Biaxial strain in the (100) plane needed for a given in-plane stress in MgZnO2 (P-4m2)

Which biaxial strain in the (100) plane gives MgZnO2 (P-4m2) an in-plane stress of 1.8 GPa, to within 0.3 GPa? PBE runs in VASP settle this. Only the settings -1.6, -0.8, +0.8 and +1.6 % are available for runs.

The first run, at +1.6 %, gives 3.4 GPa. The result so far is too high. As more stretching needs more tensile stress, the search moves to +0.8 %, which yields 1.7 GPa. This lies within the tolerance of the target, so no further run is needed. Total: two runs. Interpolation between the runs puts exactly 1.8 GPa at about +0.847 %.